**Finding a crystal with a set volume per atom among crystals that contain gallium**

We search 15 crystals that contain gallium for a volume per atom of 25.6 Å³, within 0.6 Å³, running PBE+D3(BJ) in VASP for one candidate at a time.

Below, each candidate appears with its mean atomic mass, which is already known.

```json
[
  {"candidate": "AlGaAu", "structure": "half-Heusler", "mean atomic mass (u)": 98},
  {"candidate": "Ga2B4AsN5", "structure": "P3m1", "mean atomic mass (u)": 27},
  {"candidate": "AlGaBAs3", "structure": "P6_3mc", "mean atomic mass (u)": 55},
  {"candidate": "Ga2InSbAs2", "structure": "P3m1", "mean atomic mass (u)": 88},
  {"candidate": "GaSe", "structure": "zinc blende", "mean atomic mass (u)": 74},
  {"candidate": "GaSe", "structure": "P-6m2", "mean atomic mass (u)": 74},
  {"candidate": "SrGaAg2", "structure": "R-3m", "mean atomic mass (u)": 93},
  {"candidate": "Ga7InSe7S", "structure": "P3m1", "mean atomic mass (u)": 74},
  {"candidate": "Ga3InSe2S2", "structure": "P3m1", "mean atomic mass (u)": 68},
  {"candidate": "GaSb", "structure": "wurtzite", "mean atomic mass (u)": 96},
  {"candidate": "GaIn5Se6", "structure": "Cm", "mean atomic mass (u)": 93},
  {"candidate": "GaAlN2", "structure": "Amm2", "mean atomic mass (u)": 31},
  {"candidate": "Ga2PN", "structure": "Amm2", "mean atomic mass (u)": 46},
  {"candidate": "NaGaTeSe", "structure": "R3m", "mean atomic mass (u)": 75},
  {"candidate": "Ga2TeS", "structure": "P-6m2", "mean atomic mass (u)": 75}
]
```

We choose candidates with one rule in mind: in earlier results for crystals that contain gallium, those with a higher mean atomic mass mostly had a larger volume per atom. The first candidate is GaSe (P-6m2), with a volume per atom of 24.4 Å³. The result is below the target, which points to a crystal with a higher mean atomic mass. For Ga2TeS, with a mean atomic mass of 75 u, the value obtained is 25.7 Å³. That matches the target within the tolerance. This crystal is the one we were looking for.